# Picking a crystal from crystals of space group P3_121 that contain oxygen to match a set static permittivity

Here I look among 10 crystals of space group P3_121 that contain oxygen for one with a static permittivity of 8.0 within 0.2, calculating each candidate in turn with PBEsol in VASP 6.6.1.

The table below shows the minimum direct gap for every candidate, taken from earlier calculations.

```
candidate  minimum direct gap (eV)
TiO2                          3.47
AlNO4                         5.67
Al2O3                         3.57
InPO4                         3.22
SiO2                          5.99
CO2                           6.27
AlPO4                         5.74
GaPO4                         4.68
Ga2O3                         1.68
B2O3                          6.59
```

Among crystals of space group P3_121 that contain oxygen, a larger minimum direct gap has mostly gone with a lower static permittivity in earlier results, and this guides my choice. The first candidate is InPO4. Its static permittivity is 9.7. The result is above the target. Next I try GaPO4, whose minimum direct gap is larger (4.68 eV), and obtain 5.9. The straight line through the last two results crosses the target at a minimum direct gap of about 3.87 eV. I therefore calculate Al2O3 (3.57 eV), which gives 7.6. Linear estimate: a minimum direct gap of about 3.31 eV. Among the remaining crystals TiO2 is closest, with 3.47 eV, and I find 8.1. This is the crystal I was looking for, found after four runs.